Dependence of the mean nearest-neighbour distance of TiSnC2 (R-3m) on the pressure and search for a target value

Calculations with SevenNet-l3i5, performed in SevenNet, are used to find the pressure that brings the mean nearest-neighbour distance of TiSnC2 (R-3m) to 2.2504 Å within 0.0009 Å. The set of settings for which runs are possible is limited to 0, 1.5, 3 and 6 GPa.

At 0 GPa, a value of 2.2594 Å is obtained. The last value was found to be too high. This points to the side of 3 GPa, because pressure usually brings the atoms closer together, and a value of 2.2502 Å was obtained with that setting. Since the deviation from 2.2504 Å is within the tolerance, this setting was accepted and the search was terminated after two runs. The setting that would give exactly 2.2504 Å is estimated by interpolation to be about 2.93 GPa.